This section seeks the biaxial strain in the (100) plane that brings the mean nearest-neighbour distance of Sr3ZrHfTiO9 (Amm2) to 2.1064 Å, within 0.0008 Å. The calculations are done with PET-OMAD-S in UPET. Within this work, runs are possible at -1.5, -0.75, 0, +0.75 and +1.5 % and at no other settings.

The first run, at 0 %, gives 2.1173 Å. It is known that stretching a crystal usually moves its atoms apart. With the present value too high, the next run therefore uses -1.5 %, which yields 2.1067 Å. With this value inside the tolerance, the search is complete after two runs.